Finding the thickness of a hydrogen-capped film with (10-10) faces that gives SiGe (wurtzite) the wanted minimum direct gap

To find out at which thickness of a hydrogen-capped film with (10-10) faces the minimum direct gap of SiGe (wurtzite) equals 0.61 eV within 0.02 eV, a series of PBEsol runs was made in GPAW 26.7.0. We only have calculations at 6.8, 10.2, 13.6 and 16.9 Å, so those are the settings to choose from.

We start at 16.9 Å, which gives 0.54 eV.

At the end of the range, the first run gave a value that is too low. That leaves settings on one side only. Next is 10.2 Å, which gives 0.74 eV.

The results at 10.2 Å and 16.9 Å bracket the target, so 13.6 Å is next. It gives 0.62 eV.

It is within the tolerance, so the search is done after three runs.